## Search of arsenic-doped crystals for a given substitution energy

Target: substitution energy of 6.5 eV, tolerance 0.3 eV, among 13 arsenic-doped crystals. Substitution energy is computed per candidate, using HSE06 in the unnamed code.

For each candidate, distance to the site's neighbours is already known from earlier calculations:

| candidate | crystal structure | defect | mean distance to neighbours (Å) |
|---|---|---|---|
| NbN | WC type | As-doped, cell of 36 atoms | 2.358 |
| Hf2Ni2Si3 | Cmcm | As-doped, cell of 28 atoms | 2.398 |
| ZnGa2S4 | P-42m | As-doped, cell of 28 atoms | 2.424 |
| InN | wurtzite | As-doped, cell of 48 atoms | 1.852 |
| Al6Ge5 | R-3c | As-doped, cell of 66 atoms | 2.653 |
| MgCu2O3 | Pmmn | As-doped, cell of 48 atoms | 2.365 |
| Ti2CuSb3 | P-4m2 | As-doped, cell of 24 atoms | 2.731 |
| HfNi2Si2 | I4/mmm | As-doped, cell of 45 atoms | 2.309 |
| Hf8CN4 | R-3m | As-doped, cell of 26 atoms | 2.470 |
| AlAgO2 | P6_3/mmc | As-doped, cell of 32 atoms | 2.075 |
| LaNiAuSn2 | Cmme | As-doped, cell of 30 atoms | 2.657 |
| ScInTe2 | R3m | As-doped, cell of 28 atoms | 2.745 |
| BeSiN2 | Pna2_1 | As-doped, cell of 64 atoms | 2.080 |

Earlier results on arsenic-doped crystals show a trend: where distance to the site's neighbours is larger, substitution energy is mostly lower. Candidates are chosen with this in mind.

As-doped LaNiAuSn2 is run first and gives -0.2 eV.

This lies below the target. A crystal with a smaller distance to the site's neighbours is tried next: As-doped AlAgO2, at 2.075 Å. The result is 7.4 eV.

Linear estimate: distance to the site's neighbours near 2.144 Å. As-doped BeSiN2, at 2.080 Å, is nearest among those left and gives 6.6 eV.

The result is close enough to 6.5 eV, so this crystal is the one. Search finished.